Which of the crystals that contain copper has the wanted maximum zone-centre phonon frequency without LO shift

The question is which of 9 crystals that contain copper has a maximum zone-centre phonon frequency without LO shift of 130.68 cm⁻¹, within 9.00 cm⁻¹. The maximum zone-centre phonon frequency without LO shift is calculated for one candidate at a time with PET-OMat-S in UPET. The mean atomic mass of each candidate is already known and is listed below.

```
candidate           mean atomic mass (u)
CdCu2Pb (Heusler)                  111.7
CoCu2Ru (P3m1)                      71.8
CoCuTeSe (R3m)                      82.3
TaCuBr2F (Pmmm)                     84.7
ZrZnCu2S4 (I-4)                     51.5
InCuAg2 (I4/mmm)                    98.5
NiCuAgBi (F-43m)                   109.8
AlCu (R-3m)                         45.3
Ga2InCuTe4 (I-42m)                 103.5
```

The choice is guided by earlier results for crystals that contain copper. In these, crystals with a higher mean atomic mass mostly have a lower maximum zone-centre phonon frequency without LO shift.

The first candidate is Ga2InCuTe4, and its maximum zone-centre phonon frequency without LO shift comes out as 152.68 cm⁻¹. The result is above the target. I turn to a crystal with a higher mean atomic mass, NiCuAgBi (109.8 u), which gives 132.68 cm⁻¹. That matches the target of 130.68 cm⁻¹, and the search stops after two runs.